Which of 13 films that contain strontium has an ionisation energy of 5.579 eV, within 0.100 eV? The ionisation energy is calculated for one candidate at a time with PBE in the unnamed plane-wave code. For each candidate, the band gap is already known from previous calculations and is listed below.

```json
[
  {"candidate": "SrZrTiPbO6(100)", "crystal structure": "I-4", "film": "11.4 Å", "band gap (eV)": 2.6},
  {"candidate": "Sr2NiMoO6(100)", "crystal structure": "I4/m", "film": "11.1 Å", "band gap (eV)": 0.2},
  {"candidate": "SrCaTi2O6(100)", "crystal structure": "I-42m", "film": "5.5 Å", "band gap (eV)": 3.2},
  {"candidate": "SrTiO3(100)", "crystal structure": "I4/mcm", "film": "5.6 Å", "band gap (eV)": 3.1},
  {"candidate": "BaSr2PbO4(11-20)", "crystal structure": "–", "film": "8 Å, Pb at the surface", "band gap (eV)": 2.6},
  {"candidate": "Sr2TiSnO6(100)", "crystal structure": "I4/m", "film": "5.6 Å", "band gap (eV)": 2.9},
  {"candidate": "SrCeO3(11-20)", "crystal structure": "P3m1", "film": "9.6 Å", "band gap (eV)": 1.8},
  {"candidate": "BaSr2CaO4(11-20)", "crystal structure": "–", "film": "8 Å, Ca at the surface", "band gap (eV)": 1.9},
  {"candidate": "Sr3Hg2PbCl12(11-20)", "crystal structure": "–", "film": "8 Å, Hg at the surface", "band gap (eV)": 2.3},
  {"candidate": "BaSrO2(11-20)", "crystal structure": "R-3m", "film": "9.6 Å", "band gap (eV)": 1.4},
  {"candidate": "SrF2(311)", "crystal structure": "fluorite", "film": "10.6 Å", "band gap (eV)": 5.4},
  {"candidate": "SrLiSbS3(001)", "crystal structure": "P2_1/c", "film": "12.1 Å", "band gap (eV)": 1.8},
  {"candidate": "SrMoO4(001)", "crystal structure": "I4_1/a", "film": "9.1 Å", "band gap (eV)": 3.7}
]
```

In earlier results for films that contain strontium, the ionisation energy mostly rises with the band gap, so that a larger band gap goes with a higher ionisation energy. The candidates are chosen accordingly. The first crystal to be calculated is SrTiO3(100), and the result is 5.440 eV. Because the value is too low, the search turns to SrCaTi2O6(100), which has a larger band gap (3.2 eV). The calculation gives 5.579 eV. This crystal is the one that was looked for, so the search ends here.